Using the unnamed code with r2SCAN+rVV10, candidates among 12 zinc-doped crystals are calculated one by one until one has a substitution energy of 2.34 eV, within 0.10 eV.

Known distance to the site's neighbours values for the candidates, from earlier calculations:

| candidate | crystal structure | defect | mean distance to neighbours (Å) |
|---|---|---|---|
| AlGa8Ni6 | R-3 | Zn-doped, cell of 30 atoms | 2.4277 |
| Ba2In2O5 | Ima2 | Zn-doped, cell of 36 atoms | 2.1646 |
| Ti | hcp | Zn-doped, cell of 36 atoms | 2.8626 |
| CdGeAs2 | I-42d | Zn-doped, cell of 40 atoms | 2.4836 |
| GaBO3 | R-3c | Zn-doped, cell of 40 atoms | 1.7727 |
| CuAu | P4/mmm | Zn-doped, cell of 32 atoms | 2.7531 |
| BaSi2 | Pnma | Zn-doped, cell of 48 atoms | 2.7132 |
| YGa2N3 | P3m1 | Zn-doped, cell of 24 atoms | 2.0649 |
| MnAl12 | Im-3 | Zn-doped, cell of 26 atoms | 2.7514 |
| Ti2Al2NiCu2Ir | P-4m2 | Zn-doped, cell of 32 atoms | 2.5921 |
| Ga3InAs4 | Amm2 | Zn-doped, cell of 32 atoms | 2.4140 |
| CuRh2Si | Heusler | Zn-doped, cell of 32 atoms | 2.5179 |

Choice of candidate uses a trend from earlier results: among zinc-doped crystals, those with a larger distance to the site's neighbours mostly have a lower substitution energy.

Starting with Zn-doped Ga3InAs4, the substitution energy comes out at 0.43 eV.

The result lies below the target. The next candidate therefore has a smaller distance to the site's neighbours: Zn-doped YGa2N3, at 2.0649 Å, which gives 2.40 eV.

That matches. Search done after two runs.